At what pressure does the mean nearest-neighbour distance of YZn (CsCl type) come to 2.992 Å, within 0.001 Å? To answer this, we carried out LDA calculations with Quantum ESPRESSO 7.5. Only the settings 0, 0.5, 1 and 2 GPa are accessible in these calculations.

A first run at 0 GPa gives 3.006 Å. At this point the value is too high. It is known that pressure usually brings the atoms closer together. Following this, we chose 1 GPa, which gives 2.992 Å. This is within the tolerance of the target, and the search ends here.